This section identifies a crystal among 11 point defects in crystals that contain titanium whose substitution energy equals 1.291 eV within 0.200 eV. Each candidate is calculated in turn with PBEsol in the unnamed plane-wave code.

The table below gives the distance to the site's neighbours of every candidate from earlier calculations.

| candidate | crystal structure | defect | mean distance to neighbours (Å) |
|---|---|---|---|
| ZrHfTiN3 | P3m1 | Mo-doped, cell of 24 atoms | 2.24 |
| TiAg | P4/nmm | Cd-doped, cell of 32 atoms | 2.91 |
| TiAl2O5 | Cmcm | S-doped, cell of 48 atoms | 2.24 |
| Ti3Ga | P6_3/mmc | Mn-doped, cell of 24 atoms | 2.75 |
| TiVGe4 | F222 | Nb-doped, cell of 36 atoms | 2.77 |
| TiSi2Ge3N8 | Pm | S-doped, cell of 42 atoms | 2.21 |
| TiAl2 | I4_1/amd | Ge-doped, cell of 24 atoms | 2.82 |
| TiS | WC type | Cl-doped, cell of 54 atoms | 2.48 |
| Ti2SnC | P6_3/mmc | In-doped, +1.6% biaxial strain in the (0001) plane, cell of 32 atoms | 3.07 |
| Ti2O | CdI2 type | S-doped, cell of 27 atoms | 2.25 |
| Ti2PdPt9 | P4/mmm | Ni-doped, cell of 24 atoms | 2.72 |

The choice of candidates follows a trend seen in earlier results for point defects in crystals that contain titanium. In these, a larger distance to the site's neighbours usually comes with a lower substitution energy. The search begins with Mn-doped Ti3Ga, which yields 0.618 eV. The value falls short of the target. We therefore choose Ni-doped Ti2PdPt9, whose distance to the site's neighbours is smaller at 2.72 Å, and obtain 0.418 eV. Ni-doped Ti2PdPt9 departs from the expected trend and moves the value away from the target. Other factors than the distance to the site's neighbours play a role, and the search continues. To bring the value up, we move to Cl-doped TiS, which has a smaller distance to the site's neighbours (2.48 Å). Its result is 1.378 eV. The crystal thus meets the target of 1.291 eV, and no further candidate is needed.